Target lattice parameter a of Ba2TaBiO6 (P4/mmm): scan over pressure

We searched for the pressure that brought the lattice parameter a of Ba2TaBiO6 (P4/mmm) to 4.153 Å, within 0.010 Å, using LDA calculations in SIESTA. The available settings were 0, 4, 8 and 16 GPa, and no runs were made at other values.

The search began with a run at 0 GPa and a result of 4.246 Å. Because pressure usually shortens the lattice parameters, a value that was too high pointed towards 8 GPa. The run at 8 GPa gave 4.178 Å. Since the last step had not gone far enough, the next run was at 16 GPa. The result was 4.121 Å. The target of 4.153 Å lay between the results for 8 GPa and 16 GPa, but neither came within the tolerance. The closest was 8 GPa, with 4.178 Å. A straight line between the two results reached the target at about 11.5 GPa.